### Selecting from crystals of space group Pm that contain germanium by minimum direct gap

Which of 10 crystals of space group Pm that contain germanium has a minimum direct gap of 0.36 eV within 0.08 eV? The minimum direct gap is calculated with GFN1-xTB in tblite, one candidate at a time.

From earlier calculations, the candidates have the following mean nearest-neighbour distances.

```json
[
  {"candidate": "Si4GePbN8", "mean nearest-neighbour distance (Å)": 1.8063},
  {"candidate": "Si3Ge", "mean nearest-neighbour distance (Å)": 2.4306},
  {"candidate": "Si5Ge6Sn", "mean nearest-neighbour distance (Å)": 2.4629},
  {"candidate": "Si3Ge2PbC2", "mean nearest-neighbour distance (Å)": 2.0735},
  {"candidate": "ZrSi4GeN8", "mean nearest-neighbour distance (Å)": 1.7751},
  {"candidate": "SiGe", "mean nearest-neighbour distance (Å)": 2.4457},
  {"candidate": "TiSi4GeN8", "mean nearest-neighbour distance (Å)": 1.7623},
  {"candidate": "Si5Ge3", "mean nearest-neighbour distance (Å)": 2.4396},
  {"candidate": "Si5GeN8", "mean nearest-neighbour distance (Å)": 1.7739},
  {"candidate": "Si8GeSnC10", "mean nearest-neighbour distance (Å)": 1.9358}
]
```

The choice uses the trend found earlier for crystals of space group Pm that contain germanium: a larger mean nearest-neighbour distance mostly comes with a smaller minimum direct gap. For the first candidate, Si5Ge3, the minimum direct gap is 0.16 eV. This is too low, so a crystal with a smaller mean nearest-neighbour distance follows: Si3Ge (2.4306 Å), which gives 0.36 eV. The search therefore ends here, with this crystal as the one sought.